### Finding the share of P replaced by Sb that gives a target volume per atom for InP (zinc blende)

For InP (zinc blende), I searched for the share of P replaced by Sb that gives a volume per atom of 25.9 Å³ within 0.5 Å³, using r2SCAN in the unnamed code. There are no runs outside 0, 25, 50, 75 and 100 %, so intermediate settings cannot be checked.

The initial calculation at 25 % gives 27.9 Å³. The value is above target. To find the direction, a second run at 75 % gives 32.6 Å³.

From a linear estimate the target lies at about 4 %, so next is 0 %, the closest available. It gives 25.8 Å³. The target was 25.9 Å³, and this result is within the tolerance, which ends the search.

All runs described above, in the order they were made:

| share replaced (%) | volume per atom (Å³) |
|---|---|
| 25 | 27.9 |
| 75 | 32.6 |
| 0 | 25.8 |